# Matching a chosen effective hole mass within a set of crystals that contain magnesium

We calculate the effective hole mass of 12 crystals that contain magnesium with LDA in SIESTA, one candidate at a time, until one comes within 0.04 mₑ of 0.57 mₑ.

Each candidate's band gap is known from previous calculations and is listed below.

```
candidate	band gap (eV)
MgScS2I (I-4m2)	1.9
MgZnHgS3 (P3m1)	1.0
Mg5SeS4 (R3m)	2.7
Mg3Se2S (Cmc2_1)	2.8
MgCd2Se2S (P2_1)	1.5
Li2MgO2 (P-3m1)	5.3
MgZnSi2Sb2As2 (C2)	0.4
MgPbSe2 (R3m)	1.1
MgPb5Se2S4 (Amm2)	0.6
Mg2ZnCdS4 (Cm)	2.2
CaMg2BiP (P3m1)	0.6
Mg4SiSnO8 (P3m1)	3.0
```

The search draws on a trend seen in earlier results for crystals that contain magnesium: a larger band gap mostly comes with a larger effective hole mass.

1. The first candidate is MgZnSi2Sb2As2, and its effective hole mass comes out at 0.15 mₑ.
2. Too low, so we pick a candidate with a larger band gap. MgPbSe2 has 1.1 eV and gives 0.59 mₑ.

The result lies within the tolerance, which makes this crystal the answer.